## Searching among crystals of three elements for a chosen density

Suppose we need a crystal with a density of 3.903 g/cm³, within 0.200 g/cm³, and we have 16 crystals of three elements to choose from. The density is calculated with rev-vdW-DF2 in CP2K, one candidate at a time. To guide the search, we use the mean atomic mass, which is already known for every candidate and is listed in the following table.

\begin{tabular}{lrr}
\hline
candidate & structure & mean atomic mass (u) \\
\hline
LiNbO3 & R-3c & 29.57 \\
ZnSiP2 & R3m & 38.85 \\
Sc4GeTe7 & P-3m1 & 95.47 \\
Al5As3P2 & R3m & 42.16 \\
BaTiO3 & cubic perovskite & 46.64 \\
WAsBr & P-6m2 & 112.89 \\
Nb2AlCu & Pmmm & 69.09 \\
Si2GeC & P3m1 & 35.20 \\
Ca2SnO4 & Imma & 37.55 \\
Al3SbAs2 & Imm2 & 58.76 \\
HfTiN2 & P4/mmm & 63.59 \\
ZrHf2Se6 & P-3m1 & 102.45 \\
TaTeS & R3m & 113.54 \\
ZrSnTe & P4/nmm & 112.51 \\
Re2SeS3 & P3m1 & 91.26 \\
HfPdTe4 & P2/m & 132.55 \\
\hline
\end{tabular}

Earlier results for crystals of three elements show that those with a higher mean atomic mass mostly have a higher density as well, and we can use this to guide our choice.

For ZrSnTe, the first candidate, the result is 7.471 g/cm³.

The result is too high. Following our rule, we turn to Al3SbAs2, which has a lower mean atomic mass of 58.76 u, and obtain 3.812 g/cm³.

Since this result falls within the tolerance, we have found the crystal that matches 3.903 g/cm³, after two runs.